A search was undertaken among 12 crystals that contain cadmium for a formation energy of −1.129 eV/atom, within 0.040 eV/atom. Candidates are treated individually, with PBE+D3(BJ) in GPAW.

The search can draw on the mean atomic mass, which is known for each candidate and listed below.

| candidate | structure | mean atomic mass (u) |
|---|---|---|
| Cd2BrCl3 | Fmm2 | 69 |
| CdB2I8 | P-3m1 | 104 |
| MnCdAsCl | P-6m2 | 69 |
| CdSnO2 | Amm2 | 66 |
| Cd3Bi2S2Cl8 | C2/m | 74 |
| Cd2PI | R3m | 96 |
| ZnCdO2 | Cmmm | 52 |
| CdPbTe2 | P-6m2 | 144 |
| CdHgSbF | P-6m2 | 113 |
| MgCdH4O4 | C2/m | 20 |
| ZnCdSeS | P3m1 | 72 |
| Cd3Pb5O8 | Imm2 | 94 |

The choice among the candidates draws on earlier results for crystals that contain cadmium, in which those with a higher mean atomic mass mostly also have a higher formation energy.

The search started from CdPbTe2, for which the calculated formation energy is −0.084 eV/atom. As the value is too high, the search moved to a lower mean atomic mass, taking Cd2BrCl3 (69 u). The outcome was −1.098 eV/atom. This identifies the crystal sought, and no further candidates need to be examined.